We want to find the pressure at which KCdI3 (cubic perovskite) has a mean nearest-neighbour distance of 2.982 Å, with a tolerance of 0.010 Å. To do this, we run PBEsol calculations in SIESTA 5.4.2 at several settings. Runs were not possible at arbitrary settings. We could use 0, 2, 4, 6 and 8 GPa and no others.

The first run, at 0 GPa, gives 3.195 Å. The result so far is too high. Since pressure usually brings the atoms closer together, the next setting should lie on the side that corrects this, so we ran 2 GPa, which gave 3.118 Å.

A linear estimate from the last two runs puts the target at roughly 5.5 GPa. The nearest setting available is 6 GPa, and the run there yields 3.018 Å. The last two runs define a straight line, and it meets the target at about 7.4 GPa. Since 8 GPa is the nearest setting we can use, we run there and find 2.980 Å. The value is within the tolerance, which completes the search after four runs.